### Which of the crystals of space group C2 has the wanted band gap

We want to find, among 11 crystals of space group C2, a crystal whose band gap is 0.5 eV, allowing 0.1 eV. The band gap is calculated for one candidate after another with PBE in Quantum ESPRESSO. The table below gives the formation energy of the candidates, as found in earlier calculations.

| candidate | formation energy (eV/atom) |
|---|---|
| Si3Se2O4 | -1.85 |
| RbLiBi2O4 | -1.34 |
| Zr3Hf5Si8 | -0.86 |
| V3Al3Bi2Sb | 0.13 |
| Ge3Se2O4 | -1.03 |
| SrCaZr2Nb4O16 | -2.96 |
| K6TaNbO16 | -1.42 |
| Al3Ga3In2As6N2 | -0.30 |
| TiTaSi3Ge | -0.45 |
| Li4VSbO6 | -1.95 |
| Sn3Se2O4 | -0.90 |

Earlier results for crystals of space group C2 show that those with a higher formation energy mostly have a smaller band gap, and this guides the choice. For Ge3Se2O4, the first candidate, the band gap is 1.0 eV. The result exceeds the target. Next comes Zr3Hf5Si8, with a higher formation energy of -0.86 eV/atom, and it gives 0.0 eV. Since the value is too low, we pick a candidate with a lower formation energy. That is Sn3Se2O4, at -0.90 eV/atom, which yields 0.7 eV. Let us take stock. The results so far, read together with the guiding rule, place the wanted formation energy between -0.90 eV/atom and -0.86 eV/atom, with 0.5 eV as the aim. No candidate we have not yet tried falls inside that window, so the search stops here. The nearest we came was 0.7 eV, for Sn3Se2O4.